Finding the share of Se replaced by S that gives CdSe (zinc blende) the desired longitudinal speed of sound

At which share of Se replaced by S does the longitudinal speed of sound of CdSe (zinc blende) come to 3.645 km/s, within 0.030 km/s? The question was answered with PET-MAD-S 1.6 calculations carried out in UPET 0.3.1. Runs are available at 0, 25, 50, 75 and 100 % and at no other settings, which means the setting in question can only be one of these.

The first run, at 50 %, gives 3.796 km/s. As the result is too high and the direction of change is not yet known, the next run is placed at 0 %, which yields 3.520 km/s.

A straight line through the last two runs reaches the target at about 23 %, so the nearest available setting, 25 %, is taken next and gives 3.656 km/s. This lies within the tolerance, so the search ends here after three runs.

For reference, the runs discussed so far are listed below in chronological order.

```
share replaced (%),longitudinal speed of sound (km/s)
50,3.796
0,3.520
25,3.656
```